# Density of AlGaO3 (Cm) as a function of biaxial strain in the (001) plane

At what biaxial strain in the (001) plane does AlGaO3 (Cm) have a density of 4.544 g/cm³, within 0.010 g/cm³? Calculations with MACE-MPA-0 in MACE answer this. Runs exist for -2, -1, 0, +1 and +2 % only.

At 0 %, the starting point, the result is 4.674 g/cm³. Given that stretching a crystal usually lowers its density, and that the present result is too high, the search continues with +2 %. The value there is 4.537 g/cm³. Here the result is close enough to 4.544 g/cm³ to fall within the tolerance, which ends the search.